Target volume per atom 13.143 Å³, tolerance 0.200 Å³, among 9 crystals of space group P-3m1 that contain oxygen. Calculations one candidate at a time, PBE in VASP 6.6.1. The table gives the known mean atomic mass of each candidate.

\begin{tabular}{lr}
\hline
candidate & mean atomic mass (u) \\
\hline
Ba2SrZr3O9 & 52.0 \\
BaSr2MgSi2O8 & 37.2 \\
ScBi3O6 & 76.8 \\
K3AgSe2O8 & 36.5 \\
Zr2NbO6 & 41.3 \\
Y2PTe2O & 80.0 \\
Y2O3 & 45.2 \\
MgHfCu2O4 & 49.2 \\
Y3Ti2AlO9 & 35.6 \\
\hline
\end{tabular}

For crystals of space group P-3m1 that contain oxygen, mean atomic mass and volume per atom have mostly risen together in earlier results: a higher mean atomic mass, a larger volume per atom. Candidates are picked accordingly.

First candidate: Zr2NbO6, with a volume per atom of 10.926 Å³.

A higher mean atomic mass should raise the result. Candidate MgHfCu2O4 (49.2 u) gives 13.211 Å³.

The target was 13.143 Å³, and this crystal meets it. Search stopped after two runs.